Among 14 crystals that contain oxygen, we look for a crystal whose bulk modulus equals 184.62 GPa within 7.00 GPa. Each candidate is calculated in turn with PBEsol in VASP.

We collect the formation energy of the candidates, taken from earlier calculations, in the following table.

```
candidate  structure  formation energy (eV/atom)
Cs2TaNbO6      Fm-3m                     -2.4625
BaTa2O6         Pbam                     -3.0871
SrPt2O6        P-31m                     -1.1240
BaSrW2O8         I-4                     -2.6836
Y2HfTiO7        Imma                     -3.5733
Cs2CuAuO2       C2/m                     -0.9304
CdAgHCO3       P-6m2                     -0.7361
RbO2          I4/mmm                     -0.8581
Mg3Zn2O5        C2/m                     -2.2523
BAsO4            I-4                     -1.7628
Mg2ZnCdO4         Pm                     -1.9644
ZrO        rock salt                     -2.4746
CaZn2CdO4       Amm2                     -1.6836
Ca2ZrTiO6       P4mm                     -3.2577
```

In earlier results for crystals that contain oxygen, the bulk modulus is mostly lower where the formation energy is higher. This guides which candidate we examine next.

The first candidate, SrPt2O6, gives 98.04 GPa. Being below the target, this points to a crystal with a lower formation energy, and Cs2TaNbO6, at -2.4625 eV/atom, yields 186.63 GPa. With this result, the search finds the crystal that matches the target of 184.62 GPa.